What biaxial strain in the (11-20) plane puts the strain normal to the plane of La2O3 (P-3m1) at -1.002 %? Within 0.200 % is good enough. We try settings one by one with PET-OMat-S in UPET. Runs are possible at -2, -1, +1 and +2 %. That's the full list.

We start at -1 %. That gives 1.038 %.

So far the value is too high. We know that a crystal that is stretched in a plane usually gets thinner across it. So the next setting is +1 %. It gives -0.970 %.

That is within the tolerance. We stop here.